Calculations with LDA in CP2K were used to establish at which biaxial strain in the (100) plane the Fermi velocity of Al2CoNi (P4/mmm) comes to 4.037 ×10⁵ m/s, with a tolerance of 0.020 ×10⁵ m/s. Runs can be carried out at -1.2, 0, +1.2 and +2.4 % and at no other settings.

The first run, at 0 %, gave 3.904 ×10⁵ m/s. As the result lies below the target and the trend is not yet known, a second point was calculated at +1.2 %, with the result 4.043 ×10⁵ m/s. The target of 4.037 ×10⁵ m/s is thereby met within the tolerance, and the search was stopped.